## Which of the sheets that contain oxygen has the wanted ionisation energy?

Among 8 sheets that contain oxygen, one with an ionisation energy of 4.85 eV, within 0.10 eV, is wanted. The calculations are done with rev-vdW-DF2 in Quantum ESPRESSO, candidate by candidate. From earlier calculations, the candidates have the following values of mean nearest-neighbour distance.

```
candidate	form	mean nearest-neighbour distance (Å)
WCl2O2	2 layers	1.9871
MoBr2O2	2 layers	2.0374
NiO2	single layer	1.8748
TiGeO3	single layer	1.9231
AgPb4ClO4	single layer	2.3108
Tl2O	4 layers	2.5532
WO2F2	2 layers	1.8176
MoO3	single layer	1.7669
```

In earlier results for sheets that contain oxygen, the mean nearest-neighbour distance and the ionisation energy mostly move in opposite directions, so a larger mean nearest-neighbour distance points to a lower ionisation energy. This guides the choice.

First, we calculate MoO3. The result is 8.66 eV. Too high. The next choice is AgPb4ClO4, with a larger mean nearest-neighbour distance of 2.3108 Å, and it yields 5.67 eV. From a linear estimate, a mean nearest-neighbour distance of about 2.4600 Å should hit the target. Of the remaining crystals, Tl2O is closest at 2.5532 Å, and its result is 4.87 eV. This result meets the tolerance, so this crystal is the one we wanted.